**Which of the crystals of space group Cm that contain sulfur has the wanted minimum direct gap**

Which of 12 crystals of space group Cm that contain sulfur has a minimum direct gap of 0.4 eV, within 0.1 eV? The minimum direct gap is calculated for one candidate at a time, with r2SCAN+D3(BJ) in VASP 6.6.1. Earlier calculations give the mean nearest-neighbour distance of each candidate. The table lists them.

```
candidate	mean nearest-neighbour distance (Å)
Ga2SeS	2.383
W3Se2S4	2.431
Al2SeS	2.353
Bi2Sb2Te5S	2.947
Mo4Te2SeS5	2.461
Hf2TiSe3S3	2.523
Mo2SeS3	2.419
In2SeS	2.591
Hf4Se3S5	2.557
W4TeSe6S	2.515
W2MoSe2S4	2.426
Al8Te2Se3S3	2.422
```

Among crystals of space group Cm that contain sulfur, a larger mean nearest-neighbour distance mostly goes with a smaller minimum direct gap. Earlier results show this. We use it to pick the next candidate. The search begins with Mo4Te2SeS5. It gives 1.1 eV. That is too high. So a crystal with a larger mean nearest-neighbour distance comes next: In2SeS, whose mean nearest-neighbour distance is 2.591 Å. It gives 1.8 eV. This goes against the rule of thumb. In2SeS moved the result away from the target. Other factors matter besides mean nearest-neighbour distance. The search continues. Since the value exceeds the target, the search moves to a larger mean nearest-neighbour distance and takes Bi2Sb2Te5S (2.947 Å). Its result is 0.4 eV. This is within the tolerance. It is the crystal we were looking for.